**A target ionisation energy among films that contain calcium**

One candidate at a time, PBE calculations in SIESTA give the ionisation energy of 13 films that contain calcium, until one reaches 3.8 eV within 0.1 eV. The crystal structures were relaxed beforehand with a different method, PBEsol. Earlier calculations give the band gap of each candidate, listed below.

| candidate | crystal structure | film | band gap (eV) |
|---|---|---|---|
| CaMgO2(10-10) | R-3m | 4.6 Å | 1.914 |
| Ca3BN3(110) | P4/mmm | 7.5 Å | 1.040 |
| Sr2Ca2SiGe(100) | Pmn2_1 | 9.8 Å | 0.488 |
| CaAl2Si2(11-20) | P-3m1 | 4.1 Å | 0.709 |
| Ca4Sb2Se(11-20) | P-6m2 | 12.4 Å | 1.084 |
| Ca3AsN(001) | Pnma | 6.7 Å | 0.963 |
| CaMgSi(010) | Pnma | 8.8 Å | 0.345 |
| Ca3CdO4(110) | P4/mmm | 7.1 Å | 2.046 |
| Ca2NCl(11-20) | R-3m | 9.0 Å | 1.290 |
| CaMg2Sb2(0001) | P-3m1 | 7.5 Å | 1.530 |
| SrCaSi(001) | Pnma | 18.0 Å | 0.557 |
| CaMoO4(001) | I4_1/a | 8.5 Å | 3.258 |
| Ca2Sb(100) | I4/mmm | 4.7 Å | 0.434 |

In films that contain calcium, the ionisation energy is mostly higher when the band gap is larger, as earlier results show. The search uses this trend to pick candidates.

First calculated is Ca4Sb2Se(11-20). Its ionisation energy comes out as 3.2 eV. With the value too low, CaMg2Sb2(0001) follows, with a larger band gap of 1.530 eV. It yields 3.7 eV. This crystal is the one that was looked for, and the search ends after two runs.